The question is which of 12 sheets that contain selenium has an ionisation energy within 0.05 eV of 4.68 eV. Calculations with LDA in PySCF are made for one candidate after another. Each crystal structure had first been relaxed using rev-vdW-DF2.

The candidates are listed below together with their band gap. Each value is taken from earlier calculations.

<table>
<tr><th>candidate</th><th>form</th><th>band gap (eV)</th></tr>
<tr><td>Sn2SeS</td><td>single layer</td><td>1.07</td></tr>
<tr><td>Sb4Te3Se3</td><td>single layer</td><td>0.48</td></tr>
<tr><td>PdPtSe2S2</td><td>2 layers</td><td>0.82</td></tr>
<tr><td>Ge2TeSe</td><td>single layer</td><td>0.58</td></tr>
<tr><td>MoSe2</td><td>turned 180°, Se over Se</td><td>1.44</td></tr>
<tr><td>Sn4TeSe2S</td><td>2 layers</td><td>0.39</td></tr>
<tr><td>PtSn3Se8</td><td>2 layers</td><td>0.83</td></tr>
<tr><td>Ge2Sb2Se5</td><td>2 layers</td><td>0.22</td></tr>
<tr><td>WSe2</td><td>parallel, Se over Se</td><td>1.47</td></tr>
<tr><td>GeSe</td><td>4 layers</td><td>0.78</td></tr>
<tr><td>PtSnSe2S2</td><td>single layer</td><td>0.79</td></tr>
<tr><td>SnSe</td><td>3 layers</td><td>0.61</td></tr>
</table>

Among sheets that contain selenium, a larger band gap mostly goes with a higher ionisation energy, as earlier results show. The search uses this to choose the next candidate.

The first candidate is Sn4TeSe2S. Its ionisation energy comes out as 4.40 eV. Since the result is too low, SnSe is chosen next for its larger band gap of 0.61 eV. It yields 4.68 eV. The result meets the target of 4.68 eV within the tolerance. This crystal is the one sought, and the search ends after two runs.